This page tracks a search: what strain along [010] under uniaxial stress brings the band gap of AlGaAsP (Pmm2) to 0.993 eV, to within 0.010 eV? The calculations use WC in ABINIT. A relaxation with PBEsol provides the crystal structures for these calculations. We pick the answer from -2.4, -1.6, -0.8 and 0 %, because those are the only settings we can run.

We begin with -0.8 %, which gives 1.057 eV. Since the value is too high and one point gives no direction, we add a run at -2.4 %, which yields 0.912 eV.

A straight line through the last two points meets the target at roughly -1.51 %. At -1.6 %, the nearest setting, we get 0.987 eV. With this result inside the tolerance, the search is complete.